Goal: find the share of Zn replaced by Mg at which the band gap of ZnCdO2 (Cm) reaches 2.33 eV, within 0.05 eV. Calculated with HSEsol in VASP. Note on geometry. Relaxed earlier with r2SCAN, a different method. Settings are limited to 0, 25, 50, 75 and 100 %. Other values cannot be run.

Initial setting 25 %. Got 1.64 eV. Too low. Probe at 0 % to find the direction. It gives 1.37 eV.

A line through the last two points hits the target near 89 %. Closest option is 100 %. Got 2.33 eV. The result is within the tolerance. The search is finished after three runs.